# Screening crystals of space group P-6m2 by maximum zone-centre phonon frequency without LO shift

Among 11 crystals of space group P-6m2, which one reaches a maximum zone-centre phonon frequency without LO shift of 677 cm⁻¹, within 20 cm⁻¹? Calculations with PET-MAD-S 1.6 in UPET 0.3.1 go through them one at a time.

For every candidate, the mean atomic mass is known in advance, as the table shows.

\begin{tabular}{lr}
\hline
candidate & mean atomic mass (u) \\
\hline
ScHfN2F & 54.1 \\
Zr4AlSiN2 & 56.0 \\
Ca2Y2P2C & 47.4 \\
Ca2Y2Bi2C & 98.3 \\
BaPtPb & 179.9 \\
ZrMo2N3 & 54.2 \\
Mg2MoAs2F & 52.2 \\
HfNbC2 & 73.9 \\
Pb6SeS5 & 123.5 \\
NbRuGe & 88.9 \\
Ti2P4Te & 49.6 \\
\hline
\end{tabular}

Among crystals of space group P-6m2, a higher mean atomic mass has mostly gone with a lower maximum zone-centre phonon frequency without LO shift in earlier results. That is used here to pick candidates.

First up is ScHfN2F, which gives 785 cm⁻¹. The result is above the target. Moving to a higher mean atomic mass, we try HfNbC2 (73.9 u), which gives 680 cm⁻¹. This crystal meets the target, so the search is done.